**The mean nearest-neighbour distance across crystals that contain tantalum: finding a match**

Our goal is a crystal with a mean nearest-neighbour distance of 1.8672 Å, within 0.0300 Å, among 14 crystals that contain tantalum. With vdW-DF-cx in SIESTA, we calculate one candidate at a time until we find one. The following table shows the known mean atomic mass of all candidates.

| candidate | structure | mean atomic mass (u) |
|---|---|---|
| Ta2O5 | C2/c | 63.1 |
| HfTa2Nb2N5 | R-3m | 79.6 |
| TaV5N6 | P-6m2 | 43.3 |
| TaNbWP3 | Cm | 91.8 |
| KTaS3 | R3c | 63.2 |
| TaRuWMo | F-43m | 140.5 |
| TaNbC2 | R-3m | 74.5 |
| Rb3TaO8 | I-42m | 47.1 |
| Sr2TaFeO6 | P4/mmm | 50.8 |
| TaN | P-62m | 97.5 |
| TaNbAl6 | Cmmm | 54.5 |
| Ta5NbPtIr | Pmm2 | 173.1 |
| NaTaS3 | R3c | 60.0 |
| TaSe2 | P6_3/mmc | 113.0 |

We can guide the search with a trend seen in earlier results for crystals that contain tantalum: where the mean atomic mass is higher, the mean nearest-neighbour distance is mostly larger as well. Our first choice is Ta5NbPtIr. Its mean nearest-neighbour distance is 2.6310 Å. Because the value is above the target, we look for a lower mean atomic mass and take TaNbC2 (74.5 u). Its result is 2.2241 Å. Too high. A crystal with a lower mean atomic mass should bring us closer, so we try Rb3TaO8 with 47.1 u, which gives 1.8871 Å. With this result the search is over, because this crystal is the one being sought.